Crystals that contain aluminium screened for elastic constant C11

I used PET-OMAD-S in UPET 0.3.1 to find which of 16 crystals that contain aluminium reaches an elastic constant C11 of 127.4 GPa. The tolerance was 7.0 GPa, and each run covered one candidate.

From earlier calculations we have the formation energy for each candidate:

```json
[
  {"candidate": "Al2Pd", "structure": "antifluorite", "formation energy (eV/atom)": -0.6003},
  {"candidate": "Al2CuIr", "structure": "P4/mmm", "formation energy (eV/atom)": -0.5695},
  {"candidate": "Al7Cu3Ir2Ru2", "structure": "P4mm", "formation energy (eV/atom)": -0.5671},
  {"candidate": "Sc2AlInN4", "structure": "P3m1", "formation energy (eV/atom)": -1.2031},
  {"candidate": "Al3As2P", "structure": "I-4m2", "formation energy (eV/atom)": -0.4726},
  {"candidate": "Al2Cu4Pt", "structure": "R3m", "formation energy (eV/atom)": -0.0590},
  {"candidate": "Nb6AlPt", "structure": "Pm-3", "formation energy (eV/atom)": -0.3285},
  {"candidate": "CaLiAlAg", "structure": "F-43m", "formation energy (eV/atom)": -0.1626},
  {"candidate": "Al4Bi2SbAs", "structure": "P-42m", "formation energy (eV/atom)": -0.0479},
  {"candidate": "BaAl4", "structure": "I4/mmm", "formation energy (eV/atom)": -0.2201},
  {"candidate": "BaSrAlGa3", "structure": "P3m1", "formation energy (eV/atom)": -0.4210},
  {"candidate": "Al2GaP2N", "structure": "I-4m2", "formation energy (eV/atom)": -0.6050},
  {"candidate": "Al5As2P3", "structure": "I-4m2", "formation energy (eV/atom)": -0.5087},
  {"candidate": "AlIn5Sb4P2", "structure": "P3m1", "formation energy (eV/atom)": -0.0865},
  {"candidate": "Al3Ga2BSb6", "structure": "P3m1", "formation energy (eV/atom)": 0.0587},
  {"candidate": "Al6GaBSb8", "structure": "P-42m", "formation energy (eV/atom)": -0.0111}
]
```

Earlier results for crystals that contain aluminium show that those with a higher formation energy mostly have a lower elastic constant C11. I used that to choose among the candidates.

1. I started with Al7Cu3Ir2Ru2, which gives 251.9 GPa.
2. That is too high. So the next candidate has a higher formation energy: Al4Bi2SbAs, at -0.0479 eV/atom. It gives 70.8 GPa.
3. From the last two runs, a linear estimate gives a formation energy of roughly -0.2102 eV/atom. BaAl4 has -0.2201 eV/atom, the nearest of those left. The result is 78.4 GPa.
4. This falls short. BaSrAlGa3 has a lower formation energy, -0.4210 eV/atom, so I tried it next. It gives 87.6 GPa.
5. The result is below the target. I moved to a crystal with a lower formation energy, Al5As2P3 with -0.5087 eV/atom. It comes out at 138.6 GPa.
6. A straight line through the last two points suggests a formation energy of about -0.4894 eV/atom. So I took Al3As2P, at -0.4726 eV/atom, the closest remaining match. That gives 130.2 GPa.

So this is the crystal that meets 127.4 GPa.